Screening crystals that contain aluminium for a desired formation energy

The question considered here is which of 13 crystals that contain aluminium reaches a formation energy of -0.46 eV/atom to within 0.04 eV/atom. Calculations in VASP with r2SCAN address it, candidate by candidate. The volume per atom of each candidate is known from earlier calculations and is listed in the following table.

| candidate | structure | volume per atom (Å³) |
|---|---|---|
| TiAl2 | I4_1/amd | 15.69 |
| Ta3AlC2 | P6_3/mmc | 13.24 |
| Al4Pt | Ccce | 17.49 |
| ScAlAs2 | P4/mmm | 19.71 |
| AlSb2As3 | I-4m2 | 28.41 |
| Zr2AlB6 | R-3m | 9.80 |
| AlCuTe2 | Ama2 | 27.45 |
| Al4SbAs2P | P-42m | 23.78 |
| Al2InP2N | Imm2 | 18.26 |
| TaAl2PO8 | P2 | 9.00 |
| Al2In | Cmcm | 20.09 |
| AlGa2In2P5 | C2 | 22.40 |
| AlGa2InSb4 | R3m | 30.58 |

For crystals that contain aluminium, previous results suggest that the volume per atom and the formation energy tend to rise together: those with a larger volume per atom mostly have a higher formation energy. This serves as a guide in the present search.

Starting with Ta3AlC2, the calculated formation energy is -0.67 eV/atom.

This value is too low, so a crystal with a larger volume per atom is considered next: TiAl2, whose volume per atom is 15.69 Å³. It gives -0.48 eV/atom.

This crystal is therefore the one that was sought, and the search ends after two runs.